# Using thickness of a film with (110) faces to adjust the band gap of CdSe (zinc blende)

The goal is a band gap of 1.760 eV for CdSe (zinc blende), with a tolerance of 0.030 eV. We vary the thickness of a film with (110) faces and calculate each case with r2SCAN in GPAW. Not every setting can be computed. The runs are limited to 4.3, 6.5, 8.7 and 10.9 Å.

At 4.3 Å, the starting point, the value comes out as 2.248 eV.

The first setting tried was the outermost one available. The value it produced was too high. Only one direction is left open. The next run uses 6.5 Å and returns 1.849 eV.

We moved in the right direction, but not far enough. So we continue to 10.9 Å, which gives 1.623 eV.

Since the target falls between the values at 6.5 Å and 10.9 Å, we try 8.7 Å, a setting in between. The result is 1.758 eV.

That value is near enough to the target, so we stop after four runs.

The runs described so far are gathered below. Each row is one run, listed in the order in which it was made.

```
thickness (Å)  band gap (eV)
4.3                    2.248
6.5                    1.849
10.9                   1.623
8.7                    1.758
```